# Finding the biaxial strain in the (110) plane that gives YN (rock salt) a chosen in-plane stress

We want the in-plane stress of YN (rock salt) to come to 6.19 GPa, give or take 0.60 GPa, by changing the biaxial strain in the (110) plane. Each run is a calculation with r2SCAN in VASP. Only the following settings are available for runs: -1.6, -0.8, +0.8 and +1.6 %.

We begin at +0.8 % and obtain 3.02 GPa. Because more stretching needs more tensile stress, a result that is too low points toward +1.6 %. Running at +1.6 %, we obtain 5.88 GPa. That is within the tolerance, and the search is complete.